For K2PbClF6 (Fm-3m), the pressure giving a volume per atom of 21.1 Å³, within 0.1 Å³, is located through rev-vdW-DF2 calculations in CP2K. Permitted settings for the runs are 0, 0.5, 1 and 2 GPa. Intermediate values are not available.

The first run, at 2 GPa, gives 20.0 Å³. The value is too low. Since pressure lowers the volume per atom, the next run uses 0.5 GPa, which gives 21.1 Å³. That meets the target within the tolerance. The search stops here after two runs.